### Selecting among crystals that contain germanium a crystal with a chosen Young's modulus

Our question is which of 11 crystals that contain germanium has a Young's modulus equal to 227 GPa, within a tolerance of 7 GPa. We answer it by calculating one candidate at a time, with PET-OMat-S in UPET 0.3.1. The following table gives the volume per atom for every candidate. These values were obtained in earlier calculations.

| candidate | volume per atom (Å³) |
|---|---|
| HfTiGe2 (P4/mmm) | 18.93 |
| Si5Ge7 (P3m1) | 22.27 |
| NiPd2PtSi2Ge2 (Pm) | 15.20 |
| Si4GeSn2C5 (Cm) | 13.76 |
| Ti2TaNi3Ge3 (Amm2) | 14.12 |
| MnFeNi2Ge2 (P-6m2) | 12.39 |
| Li2CdSiGe2 (R3m) | 19.38 |
| Ti2Nb3Ge3 (P6_3/mcm) | 16.42 |
| Ge3Sn (Cm) | 26.96 |
| Si3Ge3SnC (Amm2) | 19.26 |
| Ti2V3Ge3 (P6_3/mcm) | 15.03 |

Earlier results for crystals that contain germanium show that those with a larger volume per atom mostly have a lower Young's modulus. We use this trend to guide our choice.

We begin with NiPd2PtSi2Ge2. Its Young's modulus comes out as 138 GPa.

This is too low, so we next choose a crystal with a smaller volume per atom: Si4GeSn2C5, whose volume per atom is 13.76 Å³. It gives 246 GPa.

A straight line through the last two results places the target at a volume per atom of about 14.01 Å³. Of the remaining candidates, Ti2TaNi3Ge3 comes nearest, with 14.12 Å³, and it gives 179 GPa.

At this point the search has no crystal to propose. With 227 GPa as the goal, the results so far and the rule we followed indicate a volume per atom between 13.76 Å³ and 14.12 Å³ for the wanted crystal. None of the remaining candidates has a value in that range. For reference, the closest result was that of Si4GeSn2C5, at 246 GPa.